The aim is to identify, among 12 crystals of three elements, one whose minimum direct gap equals 1.45 eV within 0.10 eV. Each candidate is calculated separately in VASP 6.6.1 using PBEsol. Earlier calculations provide the volume per atom for every candidate, as given in the following table.

| candidate | volume per atom (Å³) |
|---|---|
| VGaO4 (C2/m) | 11.32 |
| Cd2SeS (Pm) | 26.48 |
| In2MoO6 (P-31m) | 11.82 |
| LiLuF4 (I4_1/a) | 11.48 |
| Al5Sb4As (I-4) | 27.92 |
| Sr2In2O5 (Ima2) | 15.50 |
| ScTaO4 (P2/c) | 11.60 |
| LuVO4 (I4_1/a) | 11.24 |
| Na3VTe4 (P-43m) | 52.89 |
| SnSeS (Imma) | 24.78 |
| Si5GeN8 (R-3m) | 8.61 |
| ZrGeO4 (Pc) | 10.54 |

Previous results for crystals of three elements suggest that the minimum direct gap is mostly smaller when the volume per atom is larger, and the candidates are chosen accordingly.

1. The first candidate is ScTaO4, whose minimum direct gap comes out as 4.08 eV.
2. That is too high, so the next candidate has a larger volume per atom: Al5Sb4As, at 27.92 Å³. It gives 1.46 eV.

With this result inside the tolerance, the crystal sought has been found after two runs.